**Which of the crystals of two elements has the required product of resistivity and mean free path**

Which of 13 crystals of two elements has a product of resistivity and mean free path of 15.90 ×10⁻¹⁶ Ω m², within 0.70 ×10⁻¹⁶ Ω m²? We calculated the product of resistivity and mean free path for one candidate at a time with vdW-DF-cx in SIESTA. Previous calculations provide the volume per atom for every candidate, listed below.

<table>
<tr><th>candidate</th><th>structure</th><th>volume per atom (Å³)</th></tr>
<tr><td>PtTe2</td><td>CdI2 type</td><td>25.19</td></tr>
<tr><td>NbS2</td><td>R3m</td><td>18.79</td></tr>
<tr><td>BiI2</td><td>I4/mmm</td><td>33.14</td></tr>
<tr><td>PdTe2</td><td>CdI2 type</td><td>24.84</td></tr>
<tr><td>SbI2</td><td>I4/mmm</td><td>31.99</td></tr>
<tr><td>TiAl</td><td>P4/mmm</td><td>16.07</td></tr>
<tr><td>CuPd</td><td>CsCl type</td><td>13.12</td></tr>
<tr><td>TaS2</td><td>R3m</td><td>18.74</td></tr>
<tr><td>NbIr</td><td>P4/mmm</td><td>15.67</td></tr>
<tr><td>TiC</td><td>rock salt</td><td>10.03</td></tr>
<tr><td>LaI2</td><td>I4/mmm</td><td>34.43</td></tr>
<tr><td>VH2</td><td>fluorite</td><td>6.08</td></tr>
<tr><td>CuIr</td><td>P4/mmm</td><td>13.08</td></tr>
</table>

Among earlier results for crystals of two elements, those with a larger volume per atom mostly have a larger product of resistivity and mean free path, which guides the choice here.

The first candidate is CuIr, with a product of resistivity and mean free path of 4.39 ×10⁻¹⁶ Ω m².

The value is too low, so the next candidate, PtTe2, has a larger volume per atom (25.19 Å³). It yields 16.21 ×10⁻¹⁶ Ω m².

This crystal matches the target of 15.90 ×10⁻¹⁶ Ω m², and the search stops.